# Finding the right share of Ga replaced by Al for a chosen volume per atom in InGaZnO4 (R3m)

For InGaZnO4 (R3m), the aim is a volume per atom of 11.99 Å³, within 0.03 Å³. The question is what share of Ga replaced by Al gets there, and SevenNet-l3i5 calculations in SevenNet answer it. The calculations can only be run at a fixed set of settings: 0, 33.3, 66.7 and 100 %.

At 100 %, the starting point, the result is 11.63 Å³. A shortfall at the very edge of the range tells us where not to look. The search therefore continues on the one remaining side with 66.7 %, which returns 11.81 Å³. A linear estimate puts the target at about 33 %. With 33.3 % as the closest available setting, the calculation returns 11.98 Å³. Done: 33.3 % gives 11.98 Å³, which meets the target after three runs.